To find a bulk modulus of 177.4 GPa within 2.0 GPa among 10 crystals of space group Pmmm that contain palladium, candidates are calculated one at a time with EAM in LAMMPS. Earlier calculations give the following values of mean nearest-neighbour distance for the candidates.

```
candidate   mean nearest-neighbour distance (Å)
Co2Ni4PdPt                                2.544
Fe2Co3Pd3                                 2.586
Fe2CoPd                                   2.539
CoNiPd2                                   2.636
FePd3                                     2.663
Fe3Pd4Pt                                  2.660
FeCoNiPd                                  2.590
Co3Pd                                     2.525
CoNiPdPt                                  2.608
AuPd3Pt                                   2.738
```

For crystals of space group Pmmm that contain palladium, earlier results indicate that the bulk modulus is mostly higher where the mean nearest-neighbour distance is larger. This guides the choice.

Co2Ni4PdPt comes first and gives 186.6 GPa.

The value exceeds the target, so Co3Pd, with a smaller mean nearest-neighbour distance of 2.525 Å, comes next and gives 176.4 GPa.

It is thus the crystal sought, identified after two runs.